Finding the strain along [001] under uniaxial stress that gives Mg3Zn2O5 (C2/m) the wanted minimum direct gap

The aim here is to find the strain along [001] under uniaxial stress at which the minimum direct gap of Mg3Zn2O5 (C2/m) reaches 2.77 eV, within 0.01 eV. The calculations use PBE in CP2K 2026.2. The crystal structures had been relaxed with PBEsol before these calculations. The settings available for the runs were -3, -1.5, 0, +1.5 and +3 %, and no others.

At -3 %, the first calculation gives 2.93 eV. With the first run at an extreme setting and its value too high, every remaining setting lies on one side of it. Of these, we take -1.5 % next, and it gives 2.88 eV. Going by a straight line through the last two runs, the target lies at about +1.8 %. So the next run is at +1.5 %, the nearest possible setting, which gives 2.74 eV. With the target between the results at -1.5 % and +1.5 %, 0 % is the natural next choice. It gives 2.81 eV. The search ends without a match. The target of 2.77 eV falls between the results for the neighbouring settings 0 % and +1.5 %, but both miss it by more than the tolerance. Of the two, +1.5 % comes closest with 2.74 eV, and a straight line between them meets the target at about +0.9 %.